Which of 9 crystals that contain selenium has a minimum direct gap of 0.795 eV, within 0.070 eV? Calculations with PBE+D3 in VASP are run for one candidate at a time.

The formation energy of every candidate is known from earlier calculations. The following table collects these values.

```
candidate,formation energy (eV/atom)
LiAsSe2 (Cc),-0.60
Al4Se3S (P3m1),-0.76
Ga4Te2SeS (P3m1),-0.46
LiSbSe2 (R-3m),-0.67
Al2SeS (R3m),-0.82
Sb2Se3 (Pnma),-0.27
Ga2SeS (P-6m2),-0.65
Na2Se3 (Cmc2_1),-0.72
As2Se3 (R-3m),-0.13
```

Earlier work on crystals that contain selenium links the formation energy to the minimum direct gap inversely. Where the formation energy is higher, the minimum direct gap mostly falls. This guides the selection.

First, LiSbSe2 is examined. Its minimum direct gap is 0.600 eV.

The value falls short of the target, so the search moves to a lower formation energy. The next candidate, Na2Se3, has −0.72 eV/atom. It yields 0.731 eV.

With this result the sought crystal is found. The search is complete.